The task is to find the pressure at which Pt3Te2Se4 (C2/m) has a lattice parameter c of 5.4823 Å, within 0.0200 Å. The runs use PET-MAD-S 1.6 in UPET. The calculations can be done at 0, 0.5, 1 and 1.5 GPa and at no other setting.

First run: 0 GPa, giving 5.6039 Å.
Because pressure usually shortens the lattice parameters and the current value is too high, the next setting to try is 1 GPa. This yields 5.3891 Å.
A straight line through the last two runs reaches the target at about 0.57 GPa. The nearest available setting is 0.5 GPa. It gives 5.4913 Å.
The result is close enough to the target 5.4823 Å. No further run is needed.